Calculations with MACE-MPA-0 in MACE 0.3.16 were used to find the thickness of a film with (11-20) faces that brings the mean nearest-neighbour distance of Al2SbP (R3m) to 2.402 Å within 0.002 Å. Calculations are available only at 4.1, 8.3, 12.4 and 16.6 Å.

Starting at 16.6 Å, the calculation gives 2.434 Å.

A value that is too high at the very end of the range leaves only the settings on one side to be tried, and the search accordingly moved to 12.4 Å, where the result was 2.429 Å.

The last step went in the right direction but not far enough, so the next run was made further on, at 8.3 Å. It gives 2.422 Å.

Moving on in the same direction to 4.1 Å gives 2.401 Å.

The result agrees with the target of 2.402 Å within the tolerance, so no further runs were made.

The runs described above are listed below in the order in which they were performed.

| thickness (Å) | mean nearest-neighbour distance (Å) |
|---|---|
| 16.6 | 2.434 |
| 12.4 | 2.429 |
| 8.3 | 2.422 |
| 4.1 | 2.401 |